Matching a wanted Fermi velocity within crystals of space group P4/mmm

We search 11 crystals of space group P4/mmm for a Fermi velocity of 9.712 ×10⁵ m/s, within 0.300 ×10⁵ m/s, calculating one candidate at a time with rev-vdW-DF2 in CP2K 2026.2. Before these calculations, the crystal structures had been relaxed with PBEsol.

Each candidate's mean atomic mass is already available, as listed here.

<table>
<tr><th>candidate</th><th>mean atomic mass (u)</th></tr>
<tr><td>ZnCd2Pt</td><td>121.32</td></tr>
<tr><td>HfGeN2</td><td>69.78</td></tr>
<tr><td>Al2Ir</td><td>82.06</td></tr>
<tr><td>HfTiN2</td><td>63.59</td></tr>
<tr><td>TaNbRu2</td><td>119.00</td></tr>
<tr><td>Al2Rh</td><td>52.29</td></tr>
<tr><td>ZrHfN2</td><td>74.43</td></tr>
<tr><td>TiAl2Cu</td><td>41.34</td></tr>
<tr><td>Al2Pt</td><td>83.01</td></tr>
<tr><td>Ti2ZnPd</td><td>66.88</td></tr>
<tr><td>CuAu3</td><td>163.61</td></tr>
</table>

Previous work on crystals of space group P4/mmm shows that their mean atomic masses and Fermi velocities mostly increase together, which guides the selection.

For Al2Ir, calculated first, the result is 8.935 ×10⁵ m/s. This is too low, so a crystal with a higher mean atomic mass is next: Al2Pt, with 83.01 u. It gives 7.958 ×10⁵ m/s. Against the rule of thumb, Al2Pt lies further from the target. Other factors than the mean atomic mass play a part, and we go on. Since the value falls short of the target, TaNbRu2 follows, with a higher mean atomic mass of 119.00 u. It yields 4.012 ×10⁵ m/s. Contrary to the expectation from its mean atomic mass, TaNbRu2 is further from the target. We continue with this in mind. To raise the result, we choose CuAu3, whose mean atomic mass of 163.61 u is higher. The calculation gives 10.142 ×10⁵ m/s. Since the value exceeds the target, ZnCd2Pt follows, with a lower mean atomic mass of 121.32 u. It yields 9.706 ×10⁵ m/s. Its value matches the target of 9.712 ×10⁵ m/s within the tolerance, so this is the crystal the search looked for.